At which share of As replaced by P does the mean nearest-neighbour distance of InAs (zinc blende) come to 2.579 Å, to within 0.005 Å? We answer this question with PBE calculations in VASP. The search is restricted to the settings at which runs can be performed, namely 0, 25, 50, 75 and 100 %.

Starting at 75 %, we obtain 2.598 Å. Because the value is too high and its dependence on the setting is not yet known, a second run follows at 25 %. It gives 2.633 Å. Since the last step went the wrong way, we reverse direction and try 100 %. This gives 2.580 Å. This lies within the tolerance of the target, and the search ends here after three runs.